The transverse strain of Ga2In2AsN3 (Pm) should come to -0.346 %, within 0.030 %. Runs with PBE in VASP 6.6.1 search for the strain along [100] under uniaxial stress that gives it. The only available settings are -1.5, -0.75, +0.75 and +1.5 %.

The first run, at +0.75 %, gives -0.182 %. The value so far is too high. Since a crystal that is stretched in one direction usually shrinks across it, the next run uses +1.5 %, which gives -0.349 %. With this result inside the tolerance, the search is complete. Exactly -0.346 % would lie at about +1.487 %, interpolated between runs.